### Which value of the share of Sn replaced by Zr brings Si2GeSn3N8 (Pm) to the wanted formation energy

To see where the formation energy of Si2GeSn3N8 (Pm) comes to −0.37 eV/atom within 0.04 eV/atom, I varied the share of Sn replaced by Zr and calculated each case with PBE in VASP. Of all the settings, only 0, 33.3, 66.7 and 100 % are open to me for runs.

My first run, at 0 %, gave −0.11 eV/atom.

The value from my first run was too high, and that run had used the last setting available in that direction. That left one side only, so I tried 66.7 % and got −0.67 eV/atom.

From a linear estimate based on the last two results, the target should lie near 31 %. I ran the closest available setting, 33.3 %, and got −0.37 eV/atom.

This meets the target of −0.37 eV/atom within the tolerance, and I ended the search after three runs.